We search 8 crystals that contain barium for a band gap of 1.77 eV. The tolerance is 0.10 eV. Candidates are calculated one at a time with r2SCAN+D3(BJ) in the unnamed plane-wave code. For each candidate, earlier calculations provide the formation energy. These values are collected below.

| candidate | formation energy (eV/atom) |
|---|---|
| BaCaZr2O6 (Cmmm) | -3.56 |
| BaWS4 (I4_1/a) | -1.30 |
| BaMo3Te3 (P6_3/m) | -0.72 |
| Ba2SiGeN4 (I-4) | -1.00 |
| BaCaZr2O6 (Imm2) | -3.60 |
| Ba3SrO8 (Immm) | -2.13 |
| Ba3SrNb2O9 (P-3m1) | -3.22 |
| Ba2TaAlO6 (Fm-3m) | -3.35 |

Earlier results on crystals that contain barium help here. Where the formation energy is higher, the band gap is mostly smaller. The next candidate is chosen on this basis.

We calculate BaMo3Te3 first. Its band gap is 0.00 eV. Below the target, so we move to a lower formation energy. Ba3SrO8 (-2.13 eV/atom) yields 2.88 eV. Drawing a straight line through the last two results gives about -1.59 eV/atom for the formation energy. Of those left, BaWS4 (-1.30 eV/atom) is nearest: 1.75 eV. This is the crystal we were looking for. Its result matches the target, 1.77 eV.